**Search among crystals of space group P4/mmm for a crystal with a given density**

Calculations with PBE+D3(BJ) in the unnamed plane-wave code were run on one candidate at a time to find which of 14 crystals of space group P4/mmm had a density of 5.1 g/cm³, within 0.2 g/cm³. For each candidate, the mean atomic mass was known beforehand:

| candidate | mean atomic mass (u) |
|---|---|
| RbSi2 | 47.2 |
| AlSe4 | 68.6 |
| Ta4O | 148.0 |
| RbSr2Si4 | 53.3 |
| Sr2Si4Bi | 70.9 |
| TiAl | 37.4 |
| Br | 79.9 |
| MgGe4 | 63.0 |
| KGe2 | 61.5 |
| Al2Cu | 39.2 |
| InAs4 | 82.9 |
| SnTe | 123.2 |
| NaBi | 116.0 |
| CS2 | 25.4 |

Among crystals of space group P4/mmm, a higher mean atomic mass had mostly gone with a higher density in earlier results, and the choice was guided by this.

For the first candidate, SnTe, the calculated density was 7.3 g/cm³. The result was above the target, so the next candidate had a lower mean atomic mass. This was NaBi (116.0 u), which gave 7.1 g/cm³. The value was too high. The search moved to a lower mean atomic mass with InAs4 (82.9 u), which gave 5.7 g/cm³. The last two results, joined by a straight line, suggested a mean atomic mass of about 68.7 u. The next run was therefore for AlSe4, at 68.6 u, and gave 5.0 g/cm³. This crystal met the tolerance, and the search ended with it. In total, four runs were made.